On the pressure required for a given volume per atom of NbAs (I4_1md)

This section seeks the pressure that brings the volume per atom of NbAs (I4_1md) to 16.93 Å³ within 0.05 Å³, using a series of PET-OMAD-S calculations in UPET 0.3.1. The set of settings at which calculations were possible is limited to 0, 2.5, 5 and 10 GPa.

A first run is made at 0 GPa, giving 17.21 Å³.

At this stage the result is too high. It is known that pressure lowers the volume per atom, and the search therefore moves to 2.5 GPa. This setting gives 16.94 Å³.

With this result inside the tolerance, the search is complete after two runs.